Using LAMMPS with EAM, we search for the biaxial strain in the (100) plane that gives WMo7 (P2/m) a volume per atom of 15.98 Å³, accepting any result within 0.05 Å³ of this value. The setup permits computations at -2.4, -1.2, 0, +1.2 and +2.4 %, and no further settings are included in the series.

A first calculation at 0 % gives a value of 15.69 Å³. As the current result is too low and stretching a crystal usually gives it more volume, the search continues on the side this indicates, with +1.2 %. That run gives 15.90 Å³.

The change moved the value toward the target without reaching it. The next run is therefore made further on, at +2.4 %, and yields 16.13 Å³. The search ends without a setting that satisfies the tolerance. Settings +1.2 % and +2.4 % are neighbours and their results enclose the target of 15.98 Å³, yet both miss it by more than allowed. Interpolating linearly between them places the target near +1.6 %, while the closest actual result, 15.90 Å³, belongs to +1.2 %.